**On the strain along [001] under uniaxial stress required for a prescribed uniaxial stress of LaPdRuSn2 (I-4m2)**

This study seeks the strain along [001] under uniaxial stress that brings the uniaxial stress of LaPdRuSn2 (I-4m2) to 0.44 GPa, within 0.09 GPa, by means of PBE calculations with VASP 6.6.1. Runs could be performed exclusively at -1.6, -0.8, +0.8 and +1.6 %, and no intermediate settings were considered.

At +1.6 %, the first result is 1.05 GPa. The value obtained so far is too high. Since more stretching needs more tensile stress, the next run used -0.8 %, which gave -0.42 GPa. The straight line through the preceding two runs meets the target at roughly +0.60 %. At the nearest available setting, +0.8 %, the result is 0.48 GPa. This falls within the tolerance, and the search is accordingly concluded.

All runs described above are collected in the table below, in chronological order.

| strain (%) | uniaxial stress (GPa) |
|---|---|
| 1.6 | 1.05 |
| -0.8 | -0.42 |
| 0.8 | 0.48 |